I wanted to find the pressure at which RbAgI2 (P-3m1) had a volume per atom of 33.57 Å³, to within 0.20 Å³, and ran WC calculations in SIESTA 5.4.2 to find it. The set of settings open to calculation was 0, 1, 2, 3 and 4 GPa, and nothing else.

I started at 3 GPa, which gave 32.62 Å³. With the result too low, I used the fact that pressure lowers the volume per atom to pick the side of the next step. 1 GPa gave 34.68 Å³.

Drawing a straight line through the last two results put the target at roughly 2.1 GPa, so I ran the closest available setting, 2 GPa. It gave 33.57 Å³. The result was within the tolerance, which ended the search after three runs.